## Searching among crystals of four elements for a given mean nearest-neighbour distance

The aim is to identify, among 11 crystals of four elements, one with a mean nearest-neighbour distance of 1.95 Å within 0.02 Å, and to this end the candidates are calculated one at a time with PBEsol in the unnamed plane-wave code. Already known for each candidate is the mean atomic mass, which the following table lists.

| candidate | structure | mean atomic mass (u) |
|---|---|---|
| Li2TaNbO6 | P4/mmm | 38.4 |
| AlIn2SbN2 | Pm | 67.7 |
| VWCO | R3m | 65.7 |
| FeNi4Pd2Pt | Pmm2 | 87.3 |
| CuAu2Pd3Sn2 | Pmm2 | 126.8 |
| HfTa2NbN4 | Pmm2 | 86.2 |
| MgIn2SnO6 | P-6m2 | 46.9 |
| Hg4TeSe2S | P3m1 | 140.0 |
| Pr2TiZnO6 | Fm-3m | 49.1 |
| PdPtSiGe | P2_1/m | 100.6 |
| NbVIr2O8 | Immm | 54.7 |

Earlier results for crystals of four elements show that those with a higher mean atomic mass mostly have a larger mean nearest-neighbour distance, and this trend guides the choice of candidates.

The search opens with VWCO, for which the mean nearest-neighbour distance comes to 2.05 Å.

Since this is too high, a crystal with a lower mean atomic mass is taken next: NbVIr2O8, with a mean atomic mass of 54.7 u, which gives 1.96 Å.

This is accordingly the crystal that the search set out to find.